Finding the biaxial strain in the (001) plane at which PdPt3Si2Ge2 (Pm) reached a chosen volume per atom

Using MACE-MPA-0 in MACE 0.3.16, we searched for the biaxial strain in the (001) plane at which the volume per atom of PdPt3Si2Ge2 (Pm) came to 15.880 Å³, within 0.030 Å³. Because runs were possible at -2.4, -1.2, 0, +1.2 and +2.4 % only, the search was restricted to this set of settings.

At −2.4 %, the first calculation gave 15.545 Å³.

At this point the value was too low. From physics, stretching a crystal usually gives it more volume. Following this, −1.2 % was run next and gave 15.714 Å³.

The last two runs, joined by a straight line, pointed to about 0.0 %. Since the nearest available setting was 0 %, the run was made there. It gave 15.891 Å³.

This result was close enough to the target of 15.880 Å³, and the search was stopped after three runs.